The aim is a crystal among 13 crystals that contain arsenic whose band gap is 1.448 eV, within 0.050 eV. The band gap is obtained with HSE06@PBE in GPAW for one candidate after another. All calculations use crystal structures relaxed previously with PBE.

Known values of the mean atomic mass for all candidates are given below.

| candidate | structure | mean atomic mass (u) |
|---|---|---|
| Ga8As7P | Cm | 70 |
| Ga3AsP2 | I-4m2 | 58 |
| Al5AsP4 | Imm2 | 33 |
| Al2GaSb2As | Pm | 74 |
| Al3SbAsP | P3m1 | 51 |
| Al6As5P | P3m1 | 47 |
| Al2Ga2InSb4As | Cm | 87 |
| Sr6BiAsN2 | Fm-3m | 84 |
| Al2In4AsP5 | Pm | 62 |
| AlInAsP | Pmm2 | 62 |
| Al2AsP | R3m | 40 |
| CaCdAsI | Pmm2 | 89 |
| BaCa2AsP | P4mm | 65 |

Earlier data on crystals that contain arsenic show that the band gap is mostly smaller where the mean atomic mass is higher. This holds for crystals that contain arsenic and directs the search. The first candidate is Al2AsP, with a band gap of 2.101 eV. With the value too high, the next candidate is Al2In4AsP5, with a higher mean atomic mass (62 u). It yields 1.479 eV. After two runs, Al2In4AsP5 gives 1.479 eV, which meets the target of 1.448 eV.